## Target band gap of WTeSe (P-3m1): search over the biaxial strain in the (0001) plane

At which biaxial strain in the (0001) plane does WTeSe (P-3m1) reach a band gap of 0.81 eV, within 0.01 eV? This is answered with r2SCAN+D3(BJ) calculations in VASP 6.6.1. Only the settings -1, 0, +1 and +2 % are available for calculation.

Run 1 is at +1 % and gives 0.74 eV.
This value is too low. One run does not show which way to move, so a second run is made at +2 %. It gives 0.61 eV.
From a straight line through the last two results, the target lies at about +0.5 %. The next run is at 0 % and gives 0.77 eV.
The last step moved toward the target without reaching it. Going further, the run at -1 % gives 0.81 eV.
The deviation from 0.81 eV is within the tolerance. In total, the search took four runs.